Among 15 crystals that contain sodium, we look for one with a band gap of 1.532 eV, within 0.200 eV. Each candidate is calculated in turn, using LDA in GPAW 26.7.0. The crystal structures had been relaxed beforehand with a different method, r2SCAN.

As a guide, the following table lists the mean atomic mass of each candidate, which is known beforehand.

| candidate | structure | mean atomic mass (u) |
|---|---|---|
| NaGa2CuTe4 | I-42m | 92 |
| NaBr | rock salt | 51 |
| NaTaO3 | R-3 | 50 |
| NaSrIn2 | Heusler | 85 |
| NaLiY2S4 | C2/m | 42 |
| NaLiH2S2 | Pm | 16 |
| Na3CrI6 | P-31c | 88 |
| Na3VSe4 | I-43m | 54 |
| NaTi2BiO6 | R3 | 42 |
| NaCuH2S2 | Pm | 25 |
| Na2Cu4S3 | C2/m | 44 |
| NaLaTi2O6 | I-42m | 35 |
| Na2MoO4 | spinel | 29 |
| NaCl | rock salt | 29 |
| NaHgF2 | R-3m | 65 |

In earlier results for crystals that contain sodium, candidates with a higher mean atomic mass have mostly had a smaller band gap, which points the search in a useful direction.

1. Our first choice is Na2Cu4S3. Its band gap is 0.000 eV.
2. Too low. The next candidate, NaCuH2S2, has a lower mean atomic mass (25 u) and gives 1.425 eV.

That matches 1.532 eV within the tolerance, so this crystal is the one sought, found after two runs.